A crystal with a set refractive index among crystals that contain aluminium

The aim is to find, among 11 crystals that contain aluminium, one with a refractive index of 1.67, within 0.05. Candidates are calculated one by one with PBEsol in the unnamed plane-wave code. Earlier calculations give the band gap of each candidate:

| candidate | structure | band gap (eV) |
|---|---|---|
| Al3Ga2InP6 | Pm | 1.35 |
| AlGaI6O18 | P3 | 3.12 |
| Al2TeSeS | Cc | 2.46 |
| Al4AsP3 | Amm2 | 1.21 |
| AlPSe2S2 | C2 | 1.47 |
| ScAl3O6 | R-3 | 5.04 |
| AlTlF4 | P4/mmm | 4.15 |
| LuSc2AlO6 | P-6m2 | 3.46 |
| Ba2TaAlO6 | Fm-3m | 3.65 |
| Al3InO6 | R-3 | 3.73 |
| RbKAl2F8 | Cmmm | 7.04 |

Among crystals that contain aluminium, earlier results link a larger band gap to a lower refractive index in most cases. The search uses this.

The first candidate is AlPSe2S2, with a refractive index of 2.50.

Since the result lies above the target, AlTlF4 comes next, with a larger band gap of 4.15 eV. Its value is 1.68.

The search ends here. This crystal meets the target of 1.67.